### The transverse strain of Zr3GeO8 (I-42m) as a function of strain along [110] under uniaxial stress

At which strain along [110] under uniaxial stress does the transverse strain of Zr3GeO8 (I-42m) reach -0.3 %, within 0.1 %? Calculations with PET-MAD-S 1.6 in UPET 0.3.1 are used to answer this. Calculations are available at -2, -1, +1 and +2 % and at no other settings.

The first run, at -2 %, gives 0.6 %. So far the result is too high. It is known that a crystal that is stretched in one direction usually shrinks across it, and this points the search toward +1 %. The value there is -0.3 %. That is close enough to the target of -0.3 %, so no further run is needed.